The question is which strain along [010] under uniaxial stress gives SnSiO4 (Cc) a volume per atom of 16.82 Å³, with a tolerance of 0.04 Å³. PBEsol calculations in VASP settle it. Runs are restricted to -1.2, 0, +1.2 and +2.4 %, and the search is confined to these settings.

The search begins at 0 %, with a result of 16.64 Å³. It is known that stretching a crystal usually gives it more volume. Because the current value is too low, the next run used +2.4 % and obtained 17.16 Å³. The last two runs, joined by a straight line, point to about +0.8 %. At +1.2 %, the nearest available setting, the result is 16.85 Å³. This is within the tolerance. The search is complete after three runs.